Target: an effective electron mass of 0.20 mₑ, within 0.04 mₑ. Candidates: 14 crystals that contain arsenic. Each is calculated in turn with r2SCAN+D3(BJ) in GPAW 26.7.0. From earlier calculations, the minimum direct gap is known for every candidate:

| candidate | structure | minimum direct gap (eV) |
|---|---|---|
| Al4As3P | I-42m | 1.81 |
| Ga4As3P | Cm | 1.24 |
| LiZnAs | half-Heusler | 1.34 |
| AsPTe3 | C2/m | 0.64 |
| Al3As2P | P3m1 | 2.79 |
| Al2GaSbAs2 | I-4m2 | 1.51 |
| B3AsP2 | I-4m2 | 1.24 |
| As2Te3 | C2/m | 0.65 |
| Al3InAs2P2 | P3m1 | 1.49 |
| As2S3 | P2_1/c | 2.35 |
| Mg2AsI | R3m | 1.29 |
| AsS | P2_1/c | 2.01 |
| K2NaAsCl6 | Fm-3m | 3.57 |
| AsCl3 | P2_12_12_1 | 4.49 |

Earlier results for crystals that contain arsenic suggest that a larger minimum direct gap usually comes with a larger effective electron mass. The search uses this.

Starting with AsS gives 0.83 mₑ. The last result is too high. A smaller minimum direct gap points to AsPTe3 (0.64 eV), which gives 0.13 mₑ. A linear estimate from the last two results gives a minimum direct gap of about 0.78 eV. The closest remaining candidate is As2Te3, with 0.65 eV. It gives 0.14 mₑ. That is too low, so the next candidate has a larger minimum direct gap: Ga4As3P, at 1.24 eV. It gives 0.15 mₑ. The result falls short of the target, so a crystal with a larger minimum direct gap follows. Al3InAs2P2, with 1.49 eV, gives 0.34 mₑ. Linear estimate: a minimum direct gap of about 1.31 eV. Nearest remaining candidate: Mg2AsI, at 1.29 eV. Result: 0.20 mₑ. The search ends at Mg2AsI: 0.20 mₑ, after six runs.